Among 15 crystals that contain niobium, we want one whose density is 13.3 g/cm³, within 0.3 g/cm³. The density comes from PBE calculations in CP2K 2026.2, one crystal at a time.

For every candidate, the mean atomic mass is known in advance. Here it is.

```
candidate          mean atomic mass (u)
LiNbO3 (P4mm)                      29.6
Nb2MoSi5Ge (Cm)                    55.0
YNbS2O2 (P-4m2)                    46.3
Ta2Nb2WGe5 (R-3m)                 109.5
HfTi2NbO8 (C222)                   41.3
Nb2Cr2CN (P4mm)                    52.6
Zr3HfNb2C3N3 (Pm)                  59.7
NbO2 (I4_1/amd)                    41.6
ScNbPb2O6 (Pmm2)                   64.8
NbSiCN (P4/mmm)                    36.8
NbW (R-3m)                        138.4
LaNbO4 (I4_1/a)                    49.3
TiNbV2S8 (Cmm2)                    41.6
Ta2NbVSi4 (Pmmm)                   77.3
HfNbS4 (P-4m2)                     66.6
```

Earlier results for crystals that contain niobium show a pattern. Those with a higher mean atomic mass mostly have a higher density. This guides our choice. We start with Nb2MoSi5Ge. Its density comes out as 6.2 g/cm³. The value is below the target. So the next crystal should have a higher mean atomic mass. NbW has 138.4 u, and it gives 13.2 g/cm³. So this crystal is the one we wanted. We stop.